Pressure needed for the target lattice parameter a of Ta2NbN3 (P-62m)

Goal: the pressure at which the lattice parameter a of Ta2NbN3 (P-62m) reaches 5.176 Å, within 0.002 Å. Calculations with PBEsol in VASP 6.6.1 answer this. Runs are possible only at 0, 2, 4 and 8 GPa.

The first result, at 8 GPa, is 5.143 Å.

The value so far is too low. Since pressure usually shortens the lattice parameters, the next run used 2 GPa, which gave 5.175 Å. This is close enough to the target, and the search ends after two runs.